Which of 10 crystals of space group I-42m has a volume per atom of 20.0 Å³, within 0.8 Å³? We calculate the volume per atom one candidate at a time with optB88-vdW in SIESTA 5.4.2.

The mean atomic mass is already known for every candidate and is listed in the table below.

| candidate | mean atomic mass (u) |
|---|---|
| NaMn2InSe4 | 70.4 |
| ScTi2AgO6 | 34.5 |
| Li3PS4 | 22.5 |
| Ca2InAgSe4 | 77.3 |
| ScTi2CuO6 | 30.0 |
| NaMn2InTe4 | 94.8 |
| SrCaRu2O6 | 42.6 |
| Cu2HgSnSe4 | 95.3 |
| Cu3SbS4 | 55.1 |
| NaMn2InS4 | 47.0 |

Previous results for crystals of space group I-42m suggest that their volume per atom mostly rises with the mean atomic mass, being larger where the mean atomic mass is higher. This relation guided which candidates were tried. We begin with ScTi2AgO6, which gives 11.0 Å³. The result is below the target, so Cu3SbS4, with a higher mean atomic mass of 55.1 u, is calculated next and gives 20.6 Å³. Since this result lies within the tolerance, the crystal is the one sought, and no further candidates were needed.